### A screen of crystals that contain nickel by net spin moment per atom

Which of 16 crystals that contain nickel has a net spin moment per atom of 1.12 μB, within 0.05 μB? The net spin moment per atom is calculated for one candidate at a time. The calculations use rev-vdW-DF2 in VASP 6.6.1.

The mean nearest-neighbour distance of every candidate is known from earlier calculations. Here they are.

\begin{tabular}{lrr}
\hline
candidate & structure & mean nearest-neighbour distance (Å) \\
\hline
MnNiTe2 & R3m & 2.559 \\
Ni3BrCl5 & Cm & 2.397 \\
NiPbCl4 & C2/m & 2.501 \\
FeNi2Br6 & C2/m & 2.545 \\
CrNiO4 & Amm2 & 1.848 \\
FeNi3 & Cu3Au type & 2.485 \\
MnNi & Amm2 & 2.477 \\
MnNiI2Cl2 & Cm & 2.560 \\
NiSiF6 & P4/mmm & 1.740 \\
MnNi2Cl6 & C2/m & 2.403 \\
NiBr2 & CdI2 type & 2.533 \\
TiNiCl6 & R3 & 2.354 \\
Ni2Pt & I4/mmm & 2.509 \\
Ni2Ru2SiGe & P4mm & 2.369 \\
Ni2P2Se3S3 & R3 & 2.200 \\
MnNiSb2S6 & C2 & 2.365 \\
\hline
\end{tabular}

Among crystals that contain nickel, a larger mean nearest-neighbour distance mostly goes with a larger net spin moment per atom. Earlier results show this. We use it to pick the next candidate.

1. Ni3BrCl5 is calculated first. The result is 0.67 μB.
2. The value is too low. The next crystal, MnNiI2Cl2, has a larger mean nearest-neighbour distance: 2.560 Å. It gives 1.15 μB.

The value lies within the tolerance. The crystal we wanted has been found.